**Search over thickness of a film with (10-10) faces for a target density of states near the Fermi level of NbAl2Ru3 (P-3m1)**

The question addressed was at what thickness of a film with (10-10) faces the density of states near the Fermi level of NbAl2Ru3 (P-3m1) would be 0.605 states/eV per atom, with a tolerance of 0.002 states/eV per atom. It was answered by a series of PBE calculations in VASP 6.6.1. No settings other than 3.8, 7.5, 11.3 and 15 Å could be used for the runs.

The initial setting was 3.8 Å, for which 1.179 states/eV per atom was obtained. Because the opening run sat at an extreme of the range and its result exceeded the target, the search continued from the one side left open. Setting 7.5 Å was tried next and yielded 0.605 states/eV per atom. This value satisfied the tolerance set for the target, and the search finished after two runs in total.